Distance to the site's neighbours of CdSiP2 (I-42d) as a function of share of Si replaced by B

Target: a distance to the site's neighbours of 2.2626 Å for CdSiP2 (I-42d), within 0.0100 Å. Setting: share of Si replaced by B. Method: PET-MAD-S 1.6 in UPET. Runs can be done only at 0, 6.25, 10 and 25 %, and at no other settings.

At 10 %, the first result is 2.0205 Å. That is below the target, and a single run does not show which way to move, so a second run is made at 25 %. It gives 2.0156 Å.

The result moved the wrong way, so 0 %, on the other side, comes next. It gives 2.2559 Å. This is close enough to 2.2626 Å, and the search ends.